# Which of the sheets that contain bismuth meets a target energy above the bulk

Calculations with MACE-MPA-0+D3(BJ) in MACE 0.3.16 search 13 sheets that contain bismuth for an energy above the bulk of 0.385 J/m², within 0.006 J/m², one candidate at a time.

Previous calculations fix the layer spacing of every candidate. The table below gathers these results.

```
candidate	form	layer spacing (Å)
Y2Bi2Te3Se3	2 layers	10.0913
Bi2Sb2Te3S3	2 layers	9.8529
BiSb5Te9	2 layers	10.0125
Bi3SbTe5Se	3 layers	10.1064
Bi2Sb2Te3Se3	2 layers	9.7873
Bi2Sb4Te9	2 layers	10.0696
BiSbSe3	3 layers	9.4359
Bi2Sb2Te4SeS	2 layers	9.7472
Bi4Sb2Te9	2 layers	10.1549
Bi4Te4SeS	2 layers	10.0384
InBi2SbTe6	2 layers	10.0338
BiSb3Se6	2 layers	9.3757
InBiSe3	3 layers	9.4047
```

For sheets that contain bismuth, earlier results link a larger layer spacing to a higher energy above the bulk in most cases, and the search relies on this link.

The first candidate is Bi2Sb2Te4SeS, and its energy above the bulk is 0.444 J/m². The value lies above the target, and InBiSe3, with a smaller layer spacing of 9.4047 Å, comes next. The calculation yields 0.380 J/m². This crystal fits the target of 0.385 J/m², and the search concludes after two runs in total.